# Searching crystals of two elements for a wanted effective hole mass

The task was to find a crystal with an effective hole mass of 2.4 mₑ, within 0.1 mₑ, among 8 crystals of two elements. Calculations used LDA in GPAW 26.7.0, one crystal after another. We did not relax the structures here. That had been done earlier with r2SCAN+D3(BJ). Earlier calculations gave the band gap of each candidate. The table lists them.

```
candidate	structure	band gap (eV)
SiP2	Pbam	1.08
GaTe	C2/m	0.87
SiBr4	P2_1/c	3.81
GeSe2	Ibam	0.67
PtO2	CdI2 type	1.19
InBr3	C2/m	2.22
GaSe	R3m	0.74
HgS	Pnma	1.23
```

The choice followed earlier results for crystals of two elements. In these, the effective hole mass was mostly larger where the band gap was larger.

1. The first candidate was GaSe. Its effective hole mass came out as 0.2 mₑ.
2. This was too low. We picked SiBr4, with a larger band gap of 3.81 eV. The result was 2.5 mₑ.

This was the one. It met the target of 2.4 mₑ, and the search ended after two runs.